The question is simple: for which biaxial strain in the (001) plane does the in-plane stress of RuTeS (Cm) come to -1.37 GPa, within a margin of 0.20 GPa? Calculations with SevenNet-l3i5 in SevenNet supply the answer. The calculations can only be run at a fixed set of settings, however: -2, -1, +1 and +2 %.

A first calculation at -1 % comes out at -0.98 GPa. At this point the value is too high. It is well established that more stretching needs more tensile stress, so -2 % is the sensible next step. It gives -1.92 GPa. The target of -1.37 GPa falls in the gap between two neighbouring settings, -2 % and -1 %, and neither result is within the tolerance. The search therefore stops with -1 % as the closest, at -0.98 GPa. Drawing a straight line between the two results suggests the target would be met at about -1.4 %.